Calculations with PBEsol in GPAW were made for one candidate after another, to find among 12 bismuth-doped crystals one with a change in volume per atom of 1.517 % within 0.100 %.

The following table gives the distance to the site's neighbours of the candidates, as found in earlier calculations.

| candidate | crystal structure | defect | mean distance to neighbours (Å) |
|---|---|---|---|
| MgZn2Cd3Te6 | P3m1 | Bi-doped, cell of 36 atoms | 2.807 |
| CdPbSe2 | R-3m | Bi-doped, cell of 28 atoms | 2.963 |
| SnSeS | I4_1md | Bi-doped, cell of 24 atoms | 2.792 |
| Si2Ge3Sn2C | R3m | Bi-doped, cell of 32 atoms | 2.703 |
| Zn2BeCd3S6 | P3m1 | Bi-doped, cell of 36 atoms | 2.713 |
| AlGaTeS2 | Imm2 | Bi-doped, cell of 30 atoms | 2.704 |
| Si2Ge9Sn | P3m1 | Bi-doped, cell of 48 atoms | 2.702 |
| Au2PbP2 | Cmcm | Bi-doped, cell of 30 atoms | 3.183 |
| SrAlSi | P-6m2 | Bi-doped, cell of 24 atoms | 2.694 |
| Si2Sn | I-4m2 | Bi-doped, cell of 30 atoms | 2.677 |
| Ge4SnTe4Se | Cm | Bi-doped, cell of 30 atoms | 2.933 |
| CoSi | R3 | Bi-doped, +1.6% biaxial strain in the (111) plane, cell of 32 atoms | 2.667 |

Among bismuth-doped crystals, a larger distance to the site's neighbours had mostly gone with a smaller change in volume per atom in earlier results, and the candidates were chosen accordingly. The first candidate, Bi-doped MgZn2Cd3Te6, gave a change in volume per atom of 0.288 %. The value lay below the target. Bi-doped CoSi, with a smaller distance to the site's neighbours of 2.667 Å, was calculated next and gave 2.629 %. A linear estimate from the last two results placed the target near a distance to the site's neighbours of 2.734 Å. The closest remaining candidate was Bi-doped Zn2BeCd3S6, at 2.713 Å, which gave 1.479 %. This crystal met the tolerance, and the search stopped after three runs.